Our candidates are 14 crystals that contain nitrogen. The goal is a Young's modulus of 308.3 GPa, within 20.0 GPa. Each calculation uses PET-MAD-S 1.6 in UPET and covers one crystal. The table below lists the formation energy for every candidate, taken from earlier calculations.

\begin{tabular}{lr}
\hline
candidate & formation energy (eV/atom) \\
\hline
HfVSiN (R3m) & -0.875 \\
Sc3In2N5 (Immm) & -1.300 \\
Ti3TaAl2N2 (P3m1) & -1.175 \\
RbYCdN2 (P-4m2) & -0.481 \\
Hf2WCN2 (P3m1) & -1.009 \\
In8SbAs4PN2 (P1) & -0.126 \\
ScAlGa2N4 (P-42m) & -1.153 \\
LiCSN (P6\_3mc) & -0.473 \\
AlAuN2 (R3m) & 0.147 \\
NbV3C2N2 (Pmm2) & -0.861 \\
Al3AsPN (P3m1) & -0.622 \\
In6Sb2As2PN (Cm) & -0.164 \\
YSc4InN6 (P2/m) & -1.783 \\
YSc2N3 (P4/mmm) & -2.076 \\
\hline
\end{tabular}

Among crystals that contain nitrogen, a higher formation energy mostly goes with a lower Young's modulus, according to earlier results. That helps us pick the next candidate.

Our first calculation is for Al3AsPN. It gives 118.8 GPa.

This is too low, so we go to a crystal with a lower formation energy. That is Sc3In2N5, with −1.300 eV/atom. Its result is 309.8 GPa.

It meets the target within the tolerance. We have found our crystal.